**Which of the crystals that contain aluminium reaches a target band gap**

Using rSCAN in VASP, we calculate the band gap of 13 crystals that contain aluminium one after another until one reaches 0.93 eV within 0.10 eV. The structures come from a prior relaxation with r2SCAN.

The table collects the mean atomic mass of the candidates, which we know before starting.

| candidate | structure | mean atomic mass (u) |
|---|---|---|
| Ga3AlN4 | P3m1 | 36.52 |
| Al3In2N5 | Immm | 38.06 |
| BaSrNbAlO6 | I4/mmm | 44.08 |
| Sr2AlBiO6 | Fm-3m | 50.72 |
| AlIn7N8 | Pm | 58.92 |
| AlGaIn6S8 | Amm2 | 65.13 |
| AlGaIn2S4 | I-42m | 56.82 |
| Al2In2BP5 | Cm | 44.93 |
| ZrAlWC | P-3m1 | 78.51 |
| LaAl2Ge2 | P-3m1 | 67.63 |
| AlInO3 | Cm | 37.96 |
| AlIn2Sb3 | I-4m2 | 103.65 |
| AlGaIn6Te8 | Amm2 | 112.90 |

For crystals that contain aluminium, earlier results link a higher mean atomic mass to a smaller band gap in most cases, which directs the search.

We start with AlIn2Sb3, whose band gap comes out at 0.57 eV.

Since the result is too low, the next candidate has a lower mean atomic mass. For ZrAlWC (78.51 u), we obtain 0.00 eV.

With ZrAlWC, the result moves the wrong way, against the rule of thumb. This means mean atomic mass does not account for everything, and we go on with the search. To bring the value up, we select AlGaIn2S4, whose mean atomic mass of 56.82 u is lower, and obtain 0.16 eV.

Being below the target, this points to a crystal with a lower mean atomic mass, and AlInO3, at 37.96 u, yields 2.37 eV.

The last two results place the target at a mean atomic mass of about 50.25 u on a straight line. Nearest among the remaining crystals is Sr2AlBiO6 (50.72 u), which gave 0.75 eV.

The straight line through the last two results meets the target at a mean atomic mass of about 49.30 u, so Al2In2BP5, with 44.93 u, comes next. It gives 1.03 eV.

With this result, the search finds the crystal that matches the target of 0.93 eV.